### Screening crystals of two elements by volume per atom

The question is which of 12 crystals of two elements comes within 0.200 Å³ of a volume per atom of 13.492 Å³. Calculations with revPBE in GPAW check one candidate at a time.

Already known for each candidate is the mean atomic mass, listed here:

```
candidate    structure  mean atomic mass (u)
SnO2            rutile                  50.2
GaFe3       Cu3Au type                  59.3
Ta2Nb            P-3m1                 151.6
TiPd         CsCl type                  77.1
LiPt5           P6/mmm                 163.7
TaNb3            Fm-3m                 114.9
CeO2          fluorite                  57.4
SnC        zinc blende                  65.4
TiCo         CsCl type                  53.4
TaW3             Fm-3m                 183.1
VPt3        Cu3Au type                 159.0
W2Ge            I4/mmm                 146.8
```

Earlier results for crystals of two elements show a trend: the mean atomic masses and volumes per atom mostly rise together. This trend steers the choice of the next candidate. The first candidate is SnC, with a volume per atom of 16.645 Å³. Since the value is too high, we choose SnO2, whose mean atomic mass is lower at 50.2 u. Its result is 12.708 Å³. The last two results, joined by a straight line, call for a mean atomic mass near 53.2 u. Among the candidates left, TiCo at 53.4 u comes nearest and gives 13.578 Å³. That is within the tolerance, so this crystal is the one sought. The search stops here.